The task is to find a crystal with a surface energy of 0.409 J/m², within 0.070 J/m². There are 11 films with (110) faces to choose from. We calculate them one by one with PET-MAD-S 1.6+D3(BJ) in UPET. The table shows the mean nearest-neighbour distance for each candidate. These values come from earlier calculations.

| candidate | crystal structure | film | mean nearest-neighbour distance (Å) |
|---|---|---|---|
| SrCaSbI(110) | P4/mmm | 13.2 Å | 3.167 |
| ZrGeTe4(110) | Cmc2_1 | 11.6 Å | 2.729 |
| NaBr(110) | rock salt | 8.4 Å | 2.861 |
| BaO2(110) | I4/mmm | 16.0 Å | 1.874 |
| NbO2(110) | I4_1/a | 10.3 Å | 1.957 |
| Sc3Al2N5(110) | I4/mmm | 8.7 Å | 2.058 |
| NbAs(110) | I4_1md | 4.9 Å | 2.583 |
| YScInN3(110) | I4mm | 4.7 Å | 2.224 |
| InAlN2(110) | I-42d | 10.0 Å | 1.914 |
| Ba2S3(110) | I4_1md | 4.3 Å | 2.619 |
| SrB6(110) | Pm-3m | 11.8 Å | 1.861 |

The mean nearest-neighbour distance helps us here. In earlier results for films with (110) faces, crystals with a larger mean nearest-neighbour distance mostly had a lower surface energy.

The search begins with Ba2S3(110), which gives 0.502 J/m². The value is above the target. Next comes ZrGeTe4(110), whose mean nearest-neighbour distance is larger at 2.729 Å. The result is 0.789 J/m². This goes against our guide. The result for ZrGeTe4(110) is further from the target. Clearly the mean nearest-neighbour distance does not decide everything. The search goes on. With the result above the target, NaBr(110) is calculated next, as its mean nearest-neighbour distance of 2.861 Å is larger. This yields 0.421 J/m². With this crystal the search is complete.